Which of the 8 crystals of space group P3_221 has a minimum direct gap of 1.1 eV, to within 0.1 eV? Calculations with rev-vdW-DF2 in CP2K 2026.2 answer this, taking one candidate at a time. Known mean atomic mass of the candidates:

| candidate | mean atomic mass (u) |
|---|---|
| HgTe | 164.1 |
| HgSe | 139.8 |
| Se | 79.0 |
| SiO2 | 20.0 |
| O | 16.0 |
| S | 32.1 |
| HgS | 116.3 |
| Te | 127.6 |

Among crystals of space group P3_221, a higher mean atomic mass has in earlier results mostly gone with a smaller minimum direct gap. The choice of candidates follows this rule.

Te is calculated first. Its minimum direct gap is 0.5 eV.

Too low. Next: HgS, with a lower mean atomic mass (116.3 u). Result: 1.1 eV.

The tolerance is met, and this crystal is the one looked for. The search took two runs.